This search asks which biaxial strain in the (0001) plane gives Mg5Hg3Se4S4 (R3m) a mean nearest-neighbour distance of 2.4953 Å, to within 0.0020 Å. Each step is a PET-OMAD-S calculation in UPET. Each candidate setting must come from this list: -3, -1.5, 0, +1.5 and +3 %.

Starting at 0 %, we get 2.5198 Å. The current value is too high. It is known that stretching a crystal usually moves its atoms apart, so the search shifts to −3 % and finds 2.4966 Å. That is within the tolerance, so the search stops here.